The question addressed here is which pressure brings the lattice parameter c of AlBN2 (P-62m) to 6.16 Å, to within 0.03 Å, and it is answered by a series of rev-vdW-DF2 calculations with Quantum ESPRESSO. Only the settings 0, 1, 2 and 4 GPa are admissible in the runs, which means that the search proceeds over these values alone.

The first run, at 0 GPa, gives 6.45 Å. As the current result is too high and pressure usually shortens the lattice parameters, the search continues on the side this indicates, with 2 GPa. That run gives 6.15 Å. The target of 6.16 Å is thus met within the tolerance, which concludes the search. An interpolation between the calculated points indicates that the value would equal 6.16 Å at roughly 1.93 GPa.